Of 10 crystals that contain beryllium, one was sought with a Debye temperature of 274.6 K, within 10.0 K. The Debye temperature was calculated candidate by candidate, using PBEsol in VASP. The mean atomic mass of each candidate was already known:

| candidate | structure | mean atomic mass (u) |
|---|---|---|
| ZnBeS2 | R3m | 34.63 |
| Be2GaCuS4 | I-42m | 34.94 |
| ZnBeGaCuS4 | I-4 | 41.99 |
| Be2SiSnSbAs3 | P1 | 63.92 |
| Be2TeSe | I-42d | 56.15 |
| Zn2BeS3 | P3m1 | 39.33 |
| CsRbNa2Be2F8 | P3 | 31.03 |
| Zn3BeS4 | P3m1 | 41.67 |
| CaBe2As2 | P-3m1 | 41.59 |
| ZnBeHgTe3 | P3m1 | 109.63 |

Guide for the choice: in earlier results for crystals that contain beryllium, those with a higher mean atomic mass mostly had a lower Debye temperature.

A first calculation on ZnBeS2 gave a Debye temperature of 469.1 K. To bring the value down toward the target, a higher mean atomic mass was tried: Be2SiSnSbAs3, at 63.92 u, which gave 355.9 K. Too high, so a crystal with a higher mean atomic mass was taken next: ZnBeHgTe3 (mean atomic mass 109.63 u). It gave 200.9 K. The search ended without a match. The results so far and the rule guiding the search indicated that the wanted crystal should have a mean atomic mass between 63.92 u and 109.63 u, but none of the untried candidates fell in that range. The closest result was that of ZnBeHgTe3, at 200.9 K.